Sought: the strain along [001] under uniaxial stress that gives KLaRu2O6 (P4/mmm) a mean nearest-neighbour distance of 2.1477 Å ± 0.0010 Å. Method: SevenNet-0. Program: SevenNet. Calculations are available only at -2.4, -1.2, 0, +1.2 and +2.4 %.

The search begins at 0 % with a result of 2.1362 Å.

The result is too low. The next setting, +2.4 %, was taken on the side indicated by the fact that stretching a crystal usually moves its atoms apart. It gave 2.1473 Å. This is within the tolerance of the target, and the search ends.